**Searching crystals that contain strontium for a specified effective electron mass**

The aim is to identify, among 15 crystals that contain strontium, a crystal whose effective electron mass is 0.84 mₑ within 0.04 mₑ. Candidates are calculated sequentially with LDA, using the unnamed plane-wave code. The candidates and their band gap, known from earlier calculations, are as follows.

```
candidate               band gap (eV)
SrCaPb2O6 (I-42m)                0.31
SrCaSn2O6 (I-42m)                2.38
BaSrHf2O6 (Pmc2_1)               3.60
SrCaHf4Sn2O12 (I4/mmm)           2.78
SrCaZr2O6 (P4/mmm)               3.31
SrCaTiSnO6 (Pmm2)                3.19
BaSrHf2O6 (Cmmm)                 3.54
SrSeS (Cc)                       0.75
SrSc2SnO6 (R32)                  1.41
SrSn2PbO6 (P4/mmm)               1.71
SrTiAl2O6 (I-42m)                1.44
BaSrZr2O6 (R3m)                  3.33
Ba2SrCaTi4O12 (I4/mmm)           1.84
SrCaHf2O6 (I-42m)                4.13
Sr2TaBiO6 (I4/m)                 2.52
```

The selection relies on a trend seen in earlier results for crystals that contain strontium: a larger band gap mostly accompanies a larger effective electron mass.

SrSeS is calculated first. Its effective electron mass is 0.20 mₑ.

As the result lies below the target, Sr2TaBiO6 is chosen next for its larger band gap of 2.52 eV. It yields 0.60 mₑ.

The last two results, taken on a straight line, reach the target at a band gap of approximately 3.58 eV. The candidate closest to this value is BaSrHf2O6 (Pmc2_1) (3.60 eV), for which the result is 0.47 mₑ.

The value for BaSrHf2O6 (Pmc2_1) runs counter to the rule of thumb and moves away from the target. Factors other than the band gap evidently contribute, and further candidates are examined. Since the value falls short of the target, the search moves to a larger band gap and takes SrCaHf2O6 (4.13 eV). Its result is 0.87 mₑ.

This lies within the tolerance, which identifies this crystal as the one sought.